### Selecting among films with (110) faces a crystal with a chosen surface energy

Our question is which of 10 films with (110) faces has a surface energy equal to 3.49 J/m², within a tolerance of 0.08 J/m². We answer it by calculating one candidate at a time, with PET-MAD-S 1.6+D3(BJ) in UPET 0.3.1. Before we begin, it is helpful to see the mean nearest-neighbour distance of each candidate. The values in the table come from earlier calculations.

\begin{tabular}{lrrr}
\hline
candidate & crystal structure & film & mean nearest-neighbour distance (Å) \\
\hline
CuI(110) & zinc blende & 6.3 Å & 2.53 \\
BaSrCl2F2(110) & Imma & 4.3 Å & 2.59 \\
SrO(110) & rock salt & 9.1 Å & 2.46 \\
TiO2(110) & P4\_2/mnm & 9.7 Å & 1.88 \\
ZnTe(110) & zinc blende & 19.7 Å & 2.61 \\
SrB6(110) & Pm-3m & 5.9 Å & 1.84 \\
SrCa2F6(110) & Immm & 9.8 Å & 2.36 \\
TiPtGe(110) & half-Heusler & 6.3 Å & 2.51 \\
AlAgTe2(110) & I-42d & 6.6 Å & 2.61 \\
HgSe(110) & zinc blende & 10.9 Å & 2.62 \\
\hline
\end{tabular}

Within films with (110) faces, earlier results show that the surface energy is mostly lower when the mean nearest-neighbour distance is larger. This observation guides the choice that follows.

1. We begin with BaSrCl2F2(110). Its surface energy comes out as 0.45 J/m².
2. The result falls short of the target. Following the rule of thumb, we move to a smaller mean nearest-neighbour distance and calculate SrB6(110), whose mean nearest-neighbour distance is 1.84 Å. The result is 3.48 J/m².

Its value matches the target of 3.49 J/m² within the tolerance, so this crystal is the one we sought.